## A prescribed mean nearest-neighbour distance for Al2CoRu (Heusler) and the pressure required to reach it

For Al2CoRu (Heusler), the pressure is sought at which the mean nearest-neighbour distance amounts to 2.4491 Å, with a tolerance of 0.0030 Å. Calculations with PBEsol in Quantum ESPRESSO 7.5 serve to find it. The settings open to calculation are restricted to 0, 5, 10, 15 and 20 GPa.

A first calculation is made at 5 GPa, giving 2.4975 Å. Because the current result is too high and pressure usually brings the atoms closer together, the search proceeds to 10 GPa. The value found there is 2.4793 Å. If the last two runs are joined by a straight line, the target is reached at about 18.3 GPa. The nearest setting that can be used is 20 GPa, where the value is 2.4489 Å. This is within the tolerance, and the search ends.